Target: lattice parameter b of TaNbS5 (Imma) equal to 9.459 Å, within 0.003 Å. The pressure needed is found from PET-OMat-S calculations in UPET. Calculations can be carried out at 0, 0.5, 1, 1.5 and 2 GPa and at no other settings.

A first run at 0 GPa gives 9.515 Å.

The value so far is too high. Since pressure usually shortens the lattice parameters, the next setting was taken on the side this indicates: 0.5 GPa, which gave 9.500 Å.

The linear estimate is about 1.87 GPa. Nearest setting: 2 GPa. Result: 9.459 Å.

This is within the tolerance, and the search ends.